Which of 15 crystals that contain nitrogen has a minimum direct gap of 2.81 eV, within 0.20 eV? To answer this, the candidates are calculated one at a time with GLLB-SC in GPAW. The crystal structures had been relaxed with r2SCAN before these calculations. The candidates and their known values of mean atomic mass are shown below.

```
candidate,structure,mean atomic mass (u)
Ge3N4,Fd-3m,39
Sc3GaN4,Cmmm,33
Al2InN3,Cmc2_1,35
Al2GaN3,I4/mmm,28
YScInN3,C2/m,48
CdCN2,R-3m,38
CaCN2,R-3m,20
AlBN2,Pmn2_1,16
AlBN2,Cm,16
TaCuN2,R-3m,68
TaNO,P2_1/c,70
CaSnN2,R-3m,47
AlN,wurtzite,20
SrSi6N8,Imm2,25
InAlN2,Pca2_1,42
```

Among crystals that contain nitrogen, the mean atomic mass and the minimum direct gap mostly move in opposite directions. So a higher mean atomic mass points to a smaller minimum direct gap. This guides the next choice. The search begins with CaCN2, which gives 7.37 eV. The result is too high. The next candidate is TaCuN2, with a higher mean atomic mass of 68 u. It gives 2.16 eV. The result is too low. The next candidate is YScInN3, with a lower mean atomic mass of 48 u. It gives 2.95 eV. This crystal is the one sought. The search took three runs.